## Selecting, from crystals that contain sulfur, a crystal of given band gap

The question considered here is which of 13 crystals that contain sulfur reaches a band gap of 2.26 eV to within 0.09 eV. Calculations in GPAW with HSE06@PBE address it, candidate by candidate. Structural relaxation had been carried out beforehand with LDA, and the resulting structures were used without further change. Each candidate is listed below together with its mean atomic mass, which is already known.

```
candidate	mean atomic mass (u)
IrPS (Pmn2_1)	85.1
CdS (zinc blende)	72.2
ZnCd3S4 (Cm)	66.4
NaLi3S2 (Fd-3m)	18.0
CdS (P6_3mc)	72.2
Mg2SO (I-42d)	24.2
K2PtS2 (Immm)	67.5
Zn2CdS3 (P3m1)	56.6
MgZn2S3 (Cc)	41.9
NaBiS2 (I4_1/amd)	74.0
Ga2S3 (Imm2)	47.1
Zn5Cd2HgS8 (Pm)	63.0
Al2CdS4 (I-4)	42.1
```

The choice of candidates draws on earlier results for crystals that contain sulfur, which indicate that a higher mean atomic mass mostly goes together with a smaller band gap.

1. The search begins with CdS (P6_3mc), for which the calculation gives 2.14 eV.
2. Since the result falls short of the target, the next candidate is chosen with a lower mean atomic mass. This is ZnCd3S4, with a mean atomic mass of 66.4 u, and its calculation yields 2.29 eV.

This crystal is therefore the one that was sought, and the search ends after two runs.